There are 13 crystals that contain magnesium to choose from, and the one wanted has a volume per atom of 21.7 Å³, to within 0.5 Å³. Its volume per atom is found by calculations with PBEsol+SOC in the unnamed code, done for one candidate after another.

Each candidate's mean atomic mass is known in advance and appears in the table below.

| candidate | mean atomic mass (u) |
|---|---|
| MgSnSe3 (R-3) | 76.0 |
| MgHfSe3 (R-3) | 87.9 |
| MgHgBi (half-Heusler) | 144.6 |
| KMgBi (P4/nmm) | 90.8 |
| Mg3As2 (P-3m1) | 44.6 |
| MgSiSe3 (R-3) | 57.9 |
| MgCuBi (half-Heusler) | 98.9 |
| Mg3Sb2 (P-3m1) | 63.3 |
| LiMgBi (half-Heusler) | 80.1 |
| Mg3Bi2 (P-3m1) | 98.2 |
| MgNi2Te3 (P6_322) | 87.4 |
| MgTiSe3 (R-3) | 61.8 |
| CsMgBi (P4/nmm) | 122.1 |

Earlier results for crystals that contain magnesium show that those with a higher mean atomic mass mostly also have a larger volume per atom. This was used to guide the choice of candidates.

The first candidate is Mg3Bi2, and its volume per atom comes out as 27.7 Å³. Since the result is above the target, a crystal with a lower mean atomic mass is chosen next. This is Mg3Sb2, whose mean atomic mass is 63.3 u, and it gives 25.8 Å³. The value is too high. The next choice is therefore Mg3As2, which has a lower mean atomic mass of 44.6 u, and its result is 21.0 Å³. The last two results give a straight line. The target lies at a mean atomic mass of about 47.3 u. Of the candidates left, MgSiSe3 is closest (57.9 u). It gives 21.0 Å³. The result lies below the target, so MgTiSe3 is tried next, as its mean atomic mass is higher (61.8 u). It gives 21.7 Å³. This is within the tolerance of the target, so this crystal is the one that was looked for.